### Finding a crystal with a chosen maximum zone-centre phonon frequency without LO shift among crystals with the Heusler structure that contain platinum

Which of 8 crystals with the Heusler structure that contain platinum has a maximum zone-centre phonon frequency without LO shift of 264.94 cm⁻¹, within 6.00 cm⁻¹? To find out, the maximum zone-centre phonon frequency without LO shift was calculated for one candidate after another with PBEsol in the unnamed plane-wave code. The following table lists the known mean atomic mass of each candidate.

| candidate | mean atomic mass (u) |
|---|---|
| MnGaPt2 | 128.7 |
| TiHgPt2 | 159.7 |
| LaTiPt2 | 144.2 |
| Ti2NbPt | 95.9 |
| Al2NiPt | 76.9 |
| PtWGe2 | 131.0 |
| TiNi2Pt | 90.1 |
| TiAl2Pt | 74.2 |

Previous results indicate that, for crystals with the Heusler structure that contain platinum, those with a higher mean atomic mass tend to have a lower maximum zone-centre phonon frequency without LO shift. I used this to select the candidates. For the first candidate, TiHgPt2, the maximum zone-centre phonon frequency without LO shift is 162.12 cm⁻¹. As this is too low, a crystal with a lower mean atomic mass was needed, and TiNi2Pt, at 90.1 u, gives 208.63 cm⁻¹. The value is below the target, so the next candidate has a lower mean atomic mass. This is TiAl2Pt (74.2 u), which gives 327.19 cm⁻¹. Based on a straight line through the last two results, the mean atomic mass needed is about 82.5 u. The closest remaining candidate is Al2NiPt (76.9 u), giving 319.84 cm⁻¹. The closest result obtained was 319.84 cm⁻¹, for Al2NiPt. According to the trend in the results and the guiding rule, a mean atomic mass between 76.9 u and 90.1 u would be needed, but no candidate left to try had a value in that range, and so the search was brought to an end at this point.